The question addressed here is which of 11 crystals of space group Cc reaches a minimum direct gap of 4.9 eV, with a tolerance of 0.2 eV. It is answered by calculating the minimum direct gap with HSE06@PBE in GPAW, candidate by candidate. All structures used here were previously relaxed with r2SCAN. The following table lists the candidates together with their mean atomic mass, which is already known.

\begin{tabular}{lr}
\hline
candidate & mean atomic mass (u) \\
\hline
Si2Ge3Sn & 65.46 \\
AgHgAsS3 & 79.93 \\
InP3O9 & 27.06 \\
SiGeSnS6 & 45.75 \\
LiAsSe2 & 59.95 \\
AgHgBiS3 & 102.27 \\
YMg2NbO6 & 32.64 \\
SiGeSnO6 & 35.05 \\
AgHgSbS3 & 87.73 \\
AgHgPS3 & 72.60 \\
ZrSiN2O & 32.66 \\
\hline
\end{tabular}

For crystals of space group Cc, previous results show a tendency for the minimum direct gap to be smaller where the mean atomic mass is higher. This is used to guide the search. For the first candidate, LiAsSe2, the calculation yields 1.2 eV. Too low. The search turns to InP3O9, whose mean atomic mass of 27.06 u is lower, and finds 6.7 eV. The straight line defined by the last two results meets the target at a mean atomic mass of approximately 37.82 u. The next calculation is therefore for SiGeSnO6, whose mean atomic mass of 35.05 u is the closest available, and it gives 4.6 eV. A straight line through the last two results puts the target at a mean atomic mass of about 33.91 u. Among the remaining candidates, ZrSiN2O comes nearest, with 32.66 u, and it gives 4.9 eV. The deviation from the target is within the tolerance, which identifies this crystal as the one sought.